We want to find the share of In replaced by Al at which InAs (wurtzite) has a volume per atom of 26.547 Å³, to within 0.400 Å³, using PET-OMat-S calculations in UPET. Calculations are available only at the following settings: 0, 33.3, 66.7, 83.3 and 100 %.

The search opens with a run at 33.3 %, which gives 27.360 Å³. The value is above the target, but a single run does not show the direction, so we try 0 % next and obtain 29.693 Å³. Going in the opposite direction, to 66.7 %, gives 25.324 Å³, since the last step had led away from the target. The search ends without a match. The target of 26.547 Å³ lies between the results for 33.3 % and 66.7 %, two neighbouring settings, yet neither is close enough. Of the two, 33.3 % comes nearest, with 27.360 Å³. Interpolating linearly between them places the target at roughly 47 %.